## Share of Hf replaced by Zr as a means to set the maximum zone-centre vibration frequency of CaHfTe3 (Pnma)

The aim here is to find the share of Hf replaced by Zr that gives CaHfTe3 (Pnma) a maximum zone-centre vibration frequency of 212.26 cm⁻¹, within 0.80 cm⁻¹. All runs use PET-MAD-S 1.6, in UPET. Runs are available only at 25, 50, 75 and 100 %.

A first run is made at 50 %. The result is 203.75 cm⁻¹. This is too low. One run does not show which way to go. So a second run is made at 100 %. It gives 215.72 cm⁻¹.

A linear estimate from the last two runs puts the target near 86 %. The closest available setting is 75 %, which gives 212.56 cm⁻¹. With this, the target is reached. Three runs were needed in total.